## Finding the biaxial strain in the (0001) plane that gives GeO2 (P3_121) a set density

At which biaxial strain in the (0001) plane does GeO2 (P3_121) reach a density of 4.37 g/cm³, within 0.02 g/cm³? SG4 calculations in VASP answer this. The search is restricted to the settings -3, -1.5, 0, +1.5 and +3 %.

First, at -1.5 %, the result is 4.30 g/cm³. The value is too low. Since stretching a crystal usually lowers its density, the next setting is -3 %, which gives 4.41 g/cm³. The target 4.37 g/cm³ lies between the results for -3 % and -1.5 %, but neither is within the tolerance. Closest is -3 %, with 4.41 g/cm³. A straight line between the two reaches the target at about -2.5 %.